Among 13 crystals of space group P-43m, we search for one with a band gap of 3.0 eV within 0.1 eV. Candidates are computed one by one using HSE06 in VASP. The structures used here come from relaxations with r2SCAN.

The mean atomic mass of each candidate is already known and listed below.

| candidate | mean atomic mass (u) |
|---|---|
| GaIn3P4 | 67.3 |
| Y4Sb2S3 | 77.3 |
| Ga4As3P | 66.8 |
| Zn4SeS3 | 54.6 |
| Hf3TiO8 | 59.3 |
| Zn3BeS4 | 41.7 |
| Y4Sb2Te3 | 109.1 |
| Cd4Se3S | 89.8 |
| Y4P2Te3 | 88.9 |
| Be3CdSe4 | 56.9 |
| Hf4GeSn3 | 142.8 |
| Y4Sb2Se3 | 92.9 |
| Ga4AsP3 | 55.8 |

The choice of candidates relies on a trend from earlier results for crystals of space group P-43m: a higher mean atomic mass mostly goes with a smaller band gap.

For Ga4As3P, the first candidate, the calculated band gap is 1.7 eV.

Since the value is too low, Zn3BeS4 is tried next, having a lower mean atomic mass of 41.7 u. It yields 4.0 eV.

A straight line through the last two results puts the target at a mean atomic mass of about 52.6 u. Closest among those left is Zn4SeS3 (54.6 u), which gives 3.0 eV.

This identifies the crystal sought, which concludes the search.